Which of 13 crystals that contain yttrium has a band gap of 5.26 eV, within 0.20 eV? We answer this by calculating the band gap with r2SCAN in GPAW, one candidate after the other. All structures were first relaxed with PBEsol and then used as they were. We already have the mean atomic mass for all candidates, as listed here.

| candidate | mean atomic mass (u) |
|---|---|
| YAlO3 (I4/mcm) | 32.8 |
| YAl2GaO6 (R3) | 30.9 |
| Y3Ru (Pnma) | 91.9 |
| YAlGa2O6 (R3) | 35.1 |
| YInN2 (P-4m2) | 57.9 |
| YNi2P2 (I4/mmm) | 53.6 |
| Y2SiGeO7 (Cm) | 35.5 |
| YAl2Ga2InN6 (Cm) | 40.1 |
| Y3SnC (Pm-3m) | 79.5 |
| LiYS2 (R-3m) | 40.0 |
| YScGaN3 (P3m1) | 40.9 |
| YAlO3 (P3m1) | 32.8 |
| YInN2 (P4/mmm) | 57.9 |

For crystals that contain yttrium, earlier results suggest that the band gap is mostly smaller when the mean atomic mass is higher. The choice of candidates follows this trend.

The first candidate is YAlO3 (P3m1), and its band gap comes out as 3.68 eV.

That is too low, so the next candidate has a lower mean atomic mass: YAl2GaO6, with 30.9 u. It gives 5.13 eV.

This is the crystal the search was looking for.